**A crystal with a target band gap among crystals of space group R3**

The question is which of 8 crystals of space group R3 has a band gap of 1.651 eV, within 0.050 eV. The band gap is calculated with PBEsol+D3 in SIESTA, one candidate at a time. Structure relaxation was done earlier, with r2SCAN.

Below is the mean atomic mass of each candidate, which is already known.

| candidate | mean atomic mass (u) |
|---|---|
| Hg2Ge2N3Cl3 | 69 |
| Mg2Ge2N3Cl3 | 34 |
| AlIn3O6 | 47 |
| Al2Ga3InN6 | 38 |
| Zn2Ge2N3Cl3 | 42 |
| Cd2Ge2N3Cl3 | 52 |
| Ga2InN3 | 49 |
| Al3InO6 | 29 |

Earlier results for crystals of space group R3 show that those with a higher mean atomic mass mostly have a smaller band gap. I used this to choose the candidates.

1. Cd2Ge2N3Cl3 comes first. The calculation gives 0.960 eV.
2. The value is too low, so a lower mean atomic mass is needed. Zn2Ge2N3Cl3, at 42 u, gives 1.136 eV.
3. Too low. I moved to a lower mean atomic mass with Mg2Ge2N3Cl3 (34 u), which gives 1.671 eV.

Mg2Ge2N3Cl3 gives 1.671 eV, which meets the target. The search took three runs.